The aim is to find the pressure at which ZnSiN2 (P-6m2) has a mean nearest-neighbour distance of 1.786 Å, within 0.001 Å. Each run is a PBE+D3(BJ) calculation in GPAW. Runs can only be done at 0, 3, 6 and 12 GPa.

The first run, at 3 GPa, gives 1.806 Å. So far the result is too high. It is known that pressure usually brings the atoms closer together. This points to 6 GPa as the next setting, which gives 1.799 Å.

By a linear estimate from the last two runs, the target lies at about 11.6 GPa. The next run uses the nearest setting, 12 GPa, and gives 1.786 Å. This is within the tolerance. The search is complete.